Search over the biaxial strain in the (100) plane for a target mean nearest-neighbour distance in WSnO5 (Pm)

Calculations with WC (SIESTA 5.4.2) are used to find the biaxial strain in the (100) plane that brings the mean nearest-neighbour distance of WSnO5 (Pm) to 1.906 Å, within 0.001 Å. Calculations are available only at the following settings: -0.8, 0, +0.8 and +1.6 %.

The search starts at 0 %, giving 1.913 Å. The result so far is too high. Given that stretching a crystal usually moves its atoms apart, -0.8 % is chosen next and yields 1.907 Å. This meets the target of 1.906 Å within tolerance, and the search stops.